The aim is to find, among 11 crystals of three elements, one whose minimum direct gap is 6.9 eV to within 0.2 eV. Each candidate is calculated in turn with mBJ, using VASP. All calculations start from structures relaxed with PBEsol.

We already have the mean atomic mass for all candidates, as listed below.

```
candidate,structure,mean atomic mass (u)
BaTiO3,cubic perovskite,47
LaLuO3,R-3c,72
LiAlO2,P4_12_12,16
GeSn5N8,Pm,56
ScGa5N6,Cm,40
Sr4Te3Se,Pm-3m,102
LiSbO3,R-3,35
Rb2PtS2,Immm,86
LuYO3,P-3m1,62
HfSi3O8,C222,33
Ag3SbO3,R3c,70
```

In earlier results for crystals of three elements, the ones whose mean atomic mass is higher mostly have a minimum direct gap that is smaller, so the mean atomic mass is a useful guide here.

We start with LiSbO3, which gives a minimum direct gap of 4.8 eV. Too low a value calls for a lower mean atomic mass. The candidate LiAlO2, with 16 u, is calculated next and gives 6.9 eV. That fits the target of 6.9 eV, so this crystal is the answer.